### A search among crystals that contain sulfur for a prescribed band gap

The task is to identify which of 13 crystals that contain sulfur has a band gap of 1.02 eV, within 0.04 eV. The band gap is calculated with G0W0@PBE in VASP, one candidate at a time. The calculations were performed on structures that had been relaxed with PBE+D3(BJ) beforehand.

The candidates are listed below together with their mean atomic mass, which is known beforehand.

```
candidate         mean atomic mass (u)
Sn3Se4S2 (P-1)                      82
MoTeS (P6_3mc)                      85
Mo2SeS3 (Pmm2)                      61
ZrHf2S6 (R-3)                       71
HfPtSe2S2 (P2/m)                    99
PtSnSe2S2 (P2/m)                    89
Al2SeS (P2_1/m)                     41
Al4TeSe2S (P3m1)                    53
W3MoSe6S2 (Pm)                      99
ZrHfSe2S2 (Cm)                      82
PtSnSe2S2 (P3m1)                    89
WMo3S8 (Pmm2)                       61
Mo4Se3S5 (Pm)                       65
```

The choice of candidates is guided by earlier results for crystals that contain sulfur, in which a higher mean atomic mass mostly accompanies a smaller band gap. Starting with Mo2SeS3, one obtains a band gap of 1.10 eV. This is too high, so a crystal with a higher mean atomic mass is taken next. The choice is Mo4Se3S5, with a mean atomic mass of 65 u, and it gives 1.07 eV. A linear estimate from the last two results places the target near a mean atomic mass of 72 u. The nearest remaining candidate is ZrHf2S6, with 71 u, which yields 1.57 eV. For ZrHf2S6 the result departs from the target rather than approaching it. The mean atomic mass therefore cannot be the sole guide, and further candidates are examined. Since the result is too high, the search moves to a higher mean atomic mass. The candidate PtSnSe2S2 (P2/m), whose mean atomic mass is 89 u, gives 0.77 eV. This is too low, so a crystal with a lower mean atomic mass is taken next. The choice is Sn3Se4S2, with a mean atomic mass of 82 u, and it gives 1.05 eV. It is thus the crystal that was sought, and the search ends here.